Searching among crystals of space group R3 that contain oxygen for a chosen minimum direct gap

Which of 9 crystals of space group R3 that contain oxygen has a minimum direct gap of 3.947 eV, within 0.100 eV? Calculations with WC in SIESTA 5.4.2, one candidate at a time, can find out. As a starting point, here is the formation energy of each candidate from earlier calculations.

```
candidate  formation energy (eV/atom)
MgZn4CdO6                       -1.74
Zn4CdSnO6                       -1.45
NaNb2CuO6                       -2.28
KNaNb2O6                        -2.64
HfZn2GeO6                       -2.16
HfZn2SnO6                       -2.16
ZnCdGe2O6                       -1.66
NaLiTa2O6                       -2.86
HfZn2SiO6                       -2.47
```

Guided by earlier results for crystals of space group R3 that contain oxygen, the search relies on the finding that those with a higher formation energy mostly show a smaller minimum direct gap.

The first candidate is MgZn4CdO6, and its minimum direct gap comes out as 0.960 eV. Since the value is below the target, NaLiTa2O6 follows, its formation energy of -2.86 eV/atom being lower. It returns 4.566 eV. The last two points suggest, along a straight line, a formation energy near -2.67 eV/atom. Among those left, KNaNb2O6 is closest at -2.64 eV/atom, and its result is 1.891 eV. After three runs, the search ends without a match. Judging by the results so far and the rule that steered the search, the crystal being sought should have a formation energy between -2.86 eV/atom and -2.64 eV/atom, yet none of the untried candidates falls in that range. The nearest result came from NaLiTa2O6, at 4.566 eV.